Among 12 crystals of three elements, one with a band gap of 4.8 eV, within 0.2 eV, is sought. Candidates are calculated one at a time with PBEsol0 in VASP. The structures used here are those relaxed with r2SCAN.

The mean atomic mass of each candidate is already known:

```
candidate  structure  mean atomic mass (u)
TaNbTe8         P422                129.47
InCu7O4         C2/m                 51.97
Cd5TeSe4       I-4m2                100.55
BaTiO3           R3m                 46.64
TiNiO3           R-3                 30.91
RbVBr3      P6_3/mmc                 75.22
SiPbO4        I4_1md                 49.88
AlInO3           R-3                 37.96
In3BN4          P3m1                 51.41
Pb3TeSe2        C2/c                151.19
Hg4Se3S        P-43m                133.92
CsVI3       P6_3/mmc                112.91
```

For crystals of three elements, earlier results link a higher mean atomic mass mostly to a smaller band gap. The search uses this to choose candidates.

CsVI3 comes first and gives 4.0 eV. Too low. Next is Cd5TeSe4, whose mean atomic mass is lower at 100.55 u, giving 1.8 eV. The result for Cd5TeSe4 moved away from the target, against the rule of thumb, so mean atomic mass is not all that counts. The search goes on. To bring the value up, TiNiO3 with a lower mean atomic mass (30.91 u) is calculated next: 4.7 eV. This crystal meets the target 4.8 eV within the tolerance and ends the search after three runs.